Finding the thickness of a film with (010) faces that gives Si7C (Cm) a chosen mean nearest-neighbour distance

At which thickness of a film with (010) faces does the mean nearest-neighbour distance of Si7C (Cm) reach 2.091 Å within 0.003 Å? Determined by calculations with PET-OMat-S in UPET. Runs are possible only at 3.6, 5.4, 7.3 and 9.1 Å.

At 9.1 Å the value is 2.111 Å. 7.3 Å is tried next, as the first run, made at the outermost setting, came out too high and left settings on one side only. Result: 2.103 Å. Right direction, not far enough. Next 5.4 Å: 2.091 Å. The search is complete after three runs, as this result lies within tolerance.